Finding the strain along a shortest lattice vector under uniaxial stress that gives HfS2 (single layer) a chosen electron affinity

In this part I wanted to find out at which strain along a shortest lattice vector under uniaxial stress the electron affinity of HfS2 (single layer) reaches 5.011 eV, within 0.004 eV. To answer this I ran calculations with RPBE in GPAW 26.7.0. I could only run the calculations at -2, -1, 0, +1 and +2 %.

I began with a run at 0 %, which gave 4.984 eV. Since the result was too low and a single run did not show the direction, I ran a second calculation at +2 %, which gave 4.954 eV. A straight line through the last two runs reaches the target at about -1.8 %. The nearest setting I could use was -2 %, and it gave 5.040 eV. A linear estimate from the last two runs put the target at about -0.7 %. I could not use that value exactly, so I ran -1 % instead and obtained 5.010 eV. The result is within the tolerance, which ended the search after four runs.